Among 12 crystals that contain cadmium, which one has a Fermi velocity of 1.64 ×10⁵ m/s? The tolerance is 0.40 ×10⁵ m/s. Candidates are calculated one after another with PBE in GPAW 26.7.0. Before these calculations, all structures had been relaxed with PBEsol.

Each candidate's mean atomic mass is already known. The table below shows these values.

```json
[
  {"candidate": "CdSnN2 (R3m)", "mean atomic mass (u)": 65},
  {"candidate": "CdNiTe2 (R-3m)", "mean atomic mass (u)": 107},
  {"candidate": "CdAu (Pmma)", "mean atomic mass (u)": 155},
  {"candidate": "CdHgTeSe (Amm2)", "mean atomic mass (u)": 130},
  {"candidate": "CdSnS2 (P4/mmm)", "mean atomic mass (u)": 74},
  {"candidate": "Cd3Pd (Cu3Au type)", "mean atomic mass (u)": 111},
  {"candidate": "CdSe (rock salt)", "mean atomic mass (u)": 96},
  {"candidate": "CdFeO2 (P4/mmm)", "mean atomic mass (u)": 50},
  {"candidate": "CdPd2Pt (C2/m)", "mean atomic mass (u)": 130},
  {"candidate": "CdSiAs2 (R3m)", "mean atomic mass (u)": 73},
  {"candidate": "CdRuP2 (R3m)", "mean atomic mass (u)": 69},
  {"candidate": "CdSnSb2 (R3m)", "mean atomic mass (u)": 119}
]
```

Among crystals that contain cadmium, a higher mean atomic mass mostly goes with a higher Fermi velocity. The search uses this rule to choose the next candidate. Candidate one is CdSiAs2. Its calculated Fermi velocity is 3.76 ×10⁵ m/s. Too high, so we move to a lower mean atomic mass. The candidate is CdFeO2, at 50 u. The calculation yields 1.51 ×10⁵ m/s. This is the crystal that was looked for. No further candidates need to be checked.